Calculations with r2SCAN+rVV10 in VASP are used to find the number of layers at which the band gap of BN (Fmm2) comes to 4.305 eV, within 0.050 eV. Before these calculations, the crystal structures were relaxed with rev-vdW-DF2. The available runs cover 1, 2, 3 and 4 layers and nothing in between.

The first run, at 1 layer, gives 5.181 eV.

An extreme setting was tried first, and the result was too high. The settings on the far side of it do not exist, so the search turns to 3 layers. This run gives 4.335 eV. With the target reached within the tolerance, no further runs are needed. In total the search took two runs.